To find the strain along [1-100] under uniaxial stress that brings the Fermi velocity of IrSn (NiAs type) to 7.14 ×10⁵ m/s (tolerance 0.03 ×10⁵ m/s), we ran a series of PBE calculations in GPAW 26.7.0. Only the settings 0, +1.5, +3 and +4.5 % are accessible in the present set of runs.

Our initial setting of 0 % gives 7.56 ×10⁵ m/s.
+3 % was tried next, because the first run, made at the end of the range of settings, gave a value that was too high and left candidates on one side only. It gave 7.14 ×10⁵ m/s.
No further settings were tried, as this value falls within the tolerance. The search thus required two runs.